# Searching among crystals that contain indium for a given mean nearest-neighbour distance

This section searches 11 crystals that contain indium for a crystal with a mean nearest-neighbour distance of 1.910 Å, to within 0.040 Å. Each candidate in turn is calculated in VASP with PBE.

The table below lists the mean atomic mass of each candidate, which is already known.

```
candidate           structure  mean atomic mass (u)
ZrIn8                  I4/mmm                   112
AlInO3       cubic perovskite                    38
CsInTeSe                 Fmmm                   114
AlInAsP                  P3m1                    62
ZnIn                  WC type                    90
InAsN2                  P-4m2                    54
Al2In3BN6                  Cm                    41
AlInO3               P6_3/mmc                    38
GaIn3N4                   R3m                    59
In2AsP                 Pca2_1                    84
Ga5In3As4N4              P3m1                    66
```

Within crystals that contain indium, earlier results show the mean nearest-neighbour distance mostly rising as the mean atomic mass does, so that a higher mean atomic mass points to a larger mean nearest-neighbour distance. This guides the selection. A first calculation, for GaIn3N4, yields a mean nearest-neighbour distance of 2.099 Å. With the last value too high, InAsN2 is taken next, as its mean atomic mass (54 u) is lower. The calculation yields 2.126 Å. Here the rule of thumb fails, as the value for InAsN2 has moved away from the target. Other factors besides the mean atomic mass must play a part, and further candidates are needed. Being too high, the value points to a lower mean atomic mass. Accordingly, Al2In3BN6 (41 u) is calculated next, giving 1.885 Å. This crystal is the one sought, and the search ends after three runs.